# Finding the biaxial strain in the (001) plane that gives GeSnSe4 (I-4) a chosen minimum direct gap

The minimum direct gap of GeSnSe4 (I-4) is to be brought to 1.977 eV, within 0.004 eV, by a suitable choice of biaxial strain in the (001) plane. The calculations use HSE06@PBE in GPAW. The calculations start from structures that had been relaxed beforehand with PBEsol. For this question the available settings are -0.8, 0, +0.8 and +1.6 %. No other values can be computed.

A first run is made at +1.6 %. It gives 2.064 eV. The search began at the edge of the available settings, where the result came out too high. This leaves one direction open, and the run with +0.8 % gives 2.037 eV. The last two results, joined by a straight line, reach the target at about −0.98 %. A run at −0.8 %, the nearest setting, gives 1.977 eV. The target, 1.977 eV, is reached within the tolerance, so the search ends.